### Determination of the strain along [100] under uniaxial stress that yields a target density in Sr2NiMoO6 (I4/m)

At which strain along [100] under uniaxial stress does the density of Sr2NiMoO6 (I4/m) attain 5.55 g/cm³, within a tolerance of 0.01 g/cm³? This question is addressed by PET-OMat-S calculations in UPET 0.3.1. Runs could be performed exclusively at 0, +1, +2 and +3 %, and no intermediate settings were considered.

We begin at 0 %, which gives 5.63 g/cm³. The value obtained so far is too high. Since stretching a crystal usually lowers its density, the next run used +1 %, which gave 5.60 g/cm³. A linear estimate based on the last two runs places the target near +2.7 %. The closest available setting is +3 %, which yields 5.55 g/cm³. This value lies within the tolerance, and the search therefore ends after three runs.